# Worked example: searching crystals with the Heusler structure that contain molybdenum for a target lattice parameter a

Our goal is a crystal with a lattice parameter a of 5.92 Å, allowing 0.01 Å either way. There are 11 crystals with the Heusler structure that contain molybdenum to choose from, and each calculation, done with LDA in GPAW 26.7.0, covers one of them.

The table below gives the mean atomic mass of each candidate, which is known beforehand.

```
candidate  mean atomic mass (u)
Al2NiMo                    52.2
TiTaMo2                   105.2
TaWMo2                    139.2
Ta2HgMo                   164.6
NbWMo2                    117.2
Ta2ZnMo                   130.8
Ti2CuMo                    63.8
Ti2NiMo                    62.6
Ti2AlMo                    54.7
RuWMo2                    119.2
Ti2RuMo                    73.2
```

Among crystals with the Heusler structure that contain molybdenum, a higher mean atomic mass has mostly gone with a larger lattice parameter a in earlier results, which tells us where to look.

1. As a first try we take Ti2NiMo. The calculated lattice parameter a is 6.02 Å.
2. Since the result exceeds the target, the next candidate has a lower mean atomic mass. This is Al2NiMo (52.2 u), which gives 5.93 Å.

This crystal fits the target, and the search is done.